Which of 11 crystals of the Cu3Au type has a maximum zone-centre phonon frequency without LO shift of 208.57 cm⁻¹, within 9.00 cm⁻¹? The maximum zone-centre phonon frequency without LO shift is calculated for one candidate at a time with CHGNet 0.3.0 in the chgnet package.

The mean atomic mass of each candidate is already known and is listed below.

```
candidate,mean atomic mass (u)
NiCu3,62.3
LaIn3,120.8
ZnAg3,97.2
Ag3Au,130.1
NbRu3,99.0
Cu3Pd,74.3
LiAl3,22.0
GaPt3,163.7
FePd3,93.8
FeIr3,158.1
Al3Co,35.0
```

In earlier results for crystals of the Cu3Au type, the maximum zone-centre phonon frequency without LO shift is mostly lower when the mean atomic mass is higher. This is used to choose the next candidate.

Run 1 is Al3Co. Its maximum zone-centre phonon frequency without LO shift is 350.46 cm⁻¹. Since the value is above the target, a candidate with a higher mean atomic mass follows: NbRu3, at 99.0 u. Result: 107.95 cm⁻¹. The straight line through the last two results reaches the target at a mean atomic mass of about 72.4 u, and Cu3Pd (74.3 u) is closest among those left. It gives 190.98 cm⁻¹. A straight line through the last two results puts the target at a mean atomic mass of about 69.1 u. Of the remaining candidates, NiCu3 comes nearest, with 62.3 u. It gives 206.96 cm⁻¹. The target value 208.57 cm⁻¹ is met by this crystal, and the search stops.